Calculations in GPAW with PBEsol are used here. They should find the biaxial strain in the (001) plane at which PbClF (P4/nmm) reaches a mean nearest-neighbour distance of 2.683 Å, within 0.001 Å. Each run must use one of the listed settings. These are -2.25, -1.5, -0.75 and 0 %.

At 0 %, the first run gives 2.698 Å. Our value is too high. Because stretching a crystal usually moves its atoms apart, the search moves toward -0.75 %. That run gives 2.691 Å.

Next comes a linear estimate. The last two runs point to about -1.61 %. At -1.5 %, the closest setting, the result is 2.683 Å. This is within the tolerance. The search ends.